For Ag (hcp), the Drude plasma energy depends on pressure. Which value gives 9.163 eV, within 0.010 eV? PBEsol calculations in VASP 6.6.1 decide. We may pick from 0, 1.5, 3 and 4.5 GPa. No other setting can be run.

At 4.5 GPa, the first run gives 9.219 eV. Because the first run sat at the end of the range and came out too high, only one side can be searched. 1.5 GPa is tried next. It yields 9.140 eV. A straight line through the last two runs reaches the target near 2.4 GPa. The closest available setting is 3 GPa. It gives 9.188 eV. No setting meets the tolerance. The target of 9.163 eV lies between the results for 1.5 GPa and 3 GPa, which are neighbours. Neither is close enough. The closest is 1.5 GPa, with 9.140 eV. A straight line between the two results reaches the target at about 2.2 GPa.